I had 9 crystals of three elements and wanted one with a band gap of 1.60 eV, give or take 0.08 eV. Using LDA in CP2K, I calculated the band gap for one candidate after another. The structures themselves come from an earlier relaxation with r2SCAN+rVV10.

Each candidate's mean atomic mass was available before the search:

```
candidate         mean atomic mass (u)
Mg3GeO4 (Cm)                        26
Sc2Ge2O5 (P-3m1)                    35
AlB2N3 (Cmcm)                       15
ScB2N3 (Cmcm)                       18
GeSn3O4 (Cm)                        62
Bi4Te3S3 (C2/m)                    131
HgPbSe2 (P-6m2)                    141
AlB2N3 (Cm)                         15
GaIn2N3 (Cmcm)                      57
```

To pick the next candidate, I leaned on a pattern seen in earlier results for crystals of three elements: where the mean atomic mass is higher, the band gap is mostly smaller.

The search opens with Sc2Ge2O5, whose band gap turns out to be 0.94 eV. The result is below the target, so I picked AlB2N3 (Cmcm), whose mean atomic mass is lower at 15 u. It gives 3.24 eV. Drawing a straight line through the last two results, I expect the target near a mean atomic mass of 29 u. The closest candidate left is Mg3GeO4, at 26 u, which gives 2.02 eV. So the trail goes cold. The rule behind my search, read together with the values already in hand, points to a mean atomic mass somewhere from 26 u to 35 u. None of the untried crystals has one there. Of everything I computed, Mg3GeO4 came nearest, with 2.02 eV.